## Finding the biaxial strain in the (100) plane at which HfTi3Si8 (Amm2) reaches a target volume per atom

We want a volume per atom of 14.293 Å³ for HfTi3Si8 (Amm2), within 0.030 Å³. The setting to change is the biaxial strain in the (100) plane. All runs are PBEsol calculations in GPAW 26.7.0. The choice is limited to -3, -2, -1 and 0 %. A run at a setting in between is not possible.

The first setting is 0 %. It gives 14.504 Å³.

The last run gives a value that is too high. The next setting follows from the fact that stretching a crystal usually gives it more volume. It is -1 %, and it gives 14.297 Å³. This is close enough to 14.293 Å³. The search ends after two runs.